For Sc3InN4 (C2/m), the biaxial strain in the (001) plane giving a volume per atom of 11.57 Å³, to within 0.03 Å³, was sought through a series of calculations with PBEsol in Quantum ESPRESSO 7.5. The runs were restricted to the following settings: -1, 0, +1 and +2 %.

The first run, at 0 %, gave 11.50 Å³. The result up to this point was too low. Because stretching a crystal usually gives it more volume, the setting was changed to +2 %. This gave 11.82 Å³. With the target between the values found at 0 % and +2 %, a run at +1 %, within that range, followed and gave 11.66 Å³. Neither 0 % nor +1 % gave a result within the tolerance, although the two settings were neighbours and their results enclosed the target of 11.57 Å³. Of the two, 0 % was closer, with 11.50 Å³. The target would have been reached at about +0.4 % on a straight line between them.